We have 14 crystals that contain germanium and want the one whose band gap is 3.353 eV, give or take 0.200 eV. Each candidate is calculated separately with revPBE in SIESTA. The mean atomic mass is already known for every candidate, as listed below.

```
candidate         mean atomic mass (u)
ZrSiGe2O8 (Cmmm)                 32.71
Pt4Si3Ge (Pm)                   117.15
Mg8Ge3Sn (Pm-3m)                 44.25
Si5GeN8 (I-4)                    23.22
TiGe (P4/nmm)                    60.25
SiGe2Sn (P-4m2)                  73.01
SiGeO4 (Cmmm)                    27.45
Si2GeN4 (Pm)                     26.40
HfGeO4 (Cmmm)                    52.52
SiGe (Imm2)                      50.36
HfGeO4 (F-43m)                   52.52
ZrTi3Si2Ge2 (Pm)                 54.53
Co3PdSi2Ge2 (Pm)                 60.58
SiGeO4 (Cc)                      27.45
```

What helps in picking candidates is that, for crystals that contain germanium, earlier results mostly pair a higher mean atomic mass with a smaller band gap.

The calculation for SiGeO4 (Cmmm), the first candidate, gives 2.128 eV. The result is below the target, so I moved to a crystal with a lower mean atomic mass, namely Si5GeN8 (23.22 u). That gives 3.449 eV. So this crystal is the one, found after two runs.